Target: a band gap of 1.73 eV, within 0.10 eV, among 12 crystals of space group Imma. Candidates are computed one by one using PBEsol in CP2K. Structures were relaxed beforehand with r2SCAN. Listed below is the mean atomic mass of each candidate, already known:

```
candidate	mean atomic mass (u)
TiSnS4	49.14
LiBiTeO6	48.83
LiWBiO6	55.08
BaCu2PbTe4	122.75
AlBiO3	56.79
SrRuO3	47.34
LiWSbO6	45.39
Si2SnN4	32.99
LiPTeO6	29.06
LaAlO3	42.78
YAlO3	32.78
HfSi2N4	41.53
```

Following earlier results for crystals of space group Imma, in which a higher mean atomic mass mostly came with a smaller band gap, the choice is made accordingly.

The search begins with LiBiTeO6, at 0.31 eV. Since the value is too low, we pick LiPTeO6 with its lower mean atomic mass (29.06 u) and obtain 1.81 eV. That matches 1.73 eV within tolerance, and this crystal is the one looked for, found after two runs.